# Searching crystals that contain cadmium for a given elastic constant C11

There are 12 candidates, all crystals that contain cadmium. The goal is an elastic constant C11 of 42.2 GPa, with a tolerance of 5.0 GPa. Calculations use SevenNet-l3i5 in SevenNet, one crystal at a time. The mean nearest-neighbour distance of every candidate is known from earlier calculations. It is listed below.

| candidate | structure | mean nearest-neighbour distance (Å) |
|---|---|---|
| CdCuO2 | R3m | 2.049 |
| Zn5Cd3S8 | P3m1 | 2.413 |
| TiCdCu2Se4 | I-42m | 2.474 |
| Cd4Te2SeS | P4/mmm | 2.874 |
| MgZn2CdSe4 | P3m1 | 2.531 |
| ZnCd2S3 | I-4m2 | 2.474 |
| AlInCdO4 | R3m | 2.018 |
| Cd4SeS3 | P3m1 | 2.588 |
| SrCd | CsCl type | 3.533 |
| ZnCdGeSnO6 | R3 | 1.998 |
| MnCdS2 | P-3m1 | 2.659 |
| YCd4SbO4 | P4/mmm | 2.358 |

Earlier results for crystals that contain cadmium show a trend. Those with a larger mean nearest-neighbour distance mostly have a lower elastic constant C11. This guides the choice. First up: MnCdS2, with a calculated elastic constant C11 of 100.9 GPa. The value lies above the target. A candidate with a larger mean nearest-neighbour distance is needed. Cd4Te2SeS, at 2.874 Å, gives 89.7 GPa. Too high. SrCd, with a larger mean nearest-neighbour distance of 3.533 Å, comes next. It yields 39.4 GPa. This is the crystal sought. The search ends.